The strain along [1-100] under uniaxial stress at which the density of AlInCu2O4 (P-3m1) reaches 5.840 g/cm³, within 0.005 g/cm³, was determined by calculations with r2SCAN in the unnamed code. Runs can only be carried out at the following settings: 0, +1.2, +2.4 and +3.6 %.

At +3.6 %, the first run gave 5.772 g/cm³.

It is known that stretching a crystal usually lowers its density. With the current value too low, the search was therefore moved to +1.2 %, where 5.841 g/cm³ was found.

This agrees with the target of 5.840 g/cm³ within the tolerance. In total, two runs were made.